Which pressure brings the lattice parameter c of TaNbN2 (C2/m) to 5.4270 Å, within 0.0020 Å, was established by successive PBE calculations with GPAW 26.7.0. Only the settings 0, 1.5, 3 and 6 GPa can be examined, as the runs are restricted to these values.

Starting at 0 GPa, the calculation gives 5.4474 Å. Because pressure usually shortens the lattice parameters, a result that is too high points to the side of the range where 3 GPa lies, and the run at that setting gave 5.4264 Å.

At 3 GPa, with 5.4264 Å, the target of 5.4270 Å is met after two runs in total. Exactly 5.4270 Å would correspond, by interpolation between the runs, to roughly 2.91 GPa.